# Finding a crystal with a given maximum instantaneous d-shell moment among crystals of two elements

We look for a crystal among 13 crystals of two elements whose maximum instantaneous d-shell moment is 2.0 μB, to within 0.1 μB. Candidates are calculated one by one with PBEsol+DMFT in w2dynamics. Before these calculations, all structures had been relaxed with r2SCAN. The DMFT results are for the paramagnetic state at 600 K.

Earlier calculations provide the maximum lasting d-shell moment for all candidates. They are collected here.

| candidate | structure | max. lasting moment of a d shell (μB) |
|---|---|---|
| MnB | I4_1/amd | 1.318 |
| MoP2 | C2/m | 0.062 |
| TiS | NiAs type | 0.203 |
| Mn2N | P-31m | 2.626 |
| MnO | P4_2/mmc | 4.736 |
| TaPd | CsCl type | 0.030 |
| Pd3Sn | Cu3Au type | 0.019 |
| Fe3Pt | Cu3Au type | 2.264 |
| FeCo | CsCl type | 2.415 |
| TaRh3 | Cu3Au type | 0.047 |
| CuS | P6_3mc | 0.034 |
| TiTe | NiAs type | 0.385 |
| VCo | CsCl type | 0.828 |

We rely on a trend seen in earlier results for crystals of two elements. Those with a larger maximum lasting d-shell moment mostly have a larger maximum instantaneous d-shell moment.

The search begins with CuS, and the result is 0.6 μB.

Too low. Moving to a larger maximum lasting d-shell moment, the search takes MnB, at 1.318 μB, which returns 2.3 μB.

A straight line through the last two results puts the target at a maximum lasting d-shell moment of about 1.091 μB. Of the remaining candidates, VCo comes nearest (0.828 μB), and it gives 2.0 μB.

So this is the crystal that was looked for, and no further candidates need to be checked.